At which biaxial strain in the (0001) plane does the density of LuRe6Sn6 (P6/mmm) come to 14.138 g/cm³, within 0.040 g/cm³? We answer this with PET-OMAD-S calculations in UPET. Only the following settings can be computed: -2.4, -1.2, 0, +1.2 and +2.4 %.

The search begins at 0 %. This gives 13.917 g/cm³. The value so far is too low. We know that stretching a crystal usually lowers its density. The next setting is therefore -2.4 %. It gives 14.373 g/cm³. The linear estimate from the last two runs is about -1.2 %. We run the nearest setting, -1.2 %. The result is 14.148 g/cm³. 14.148 g/cm³ is close enough to 14.138 g/cm³. The search ends at -1.2 %, after three runs.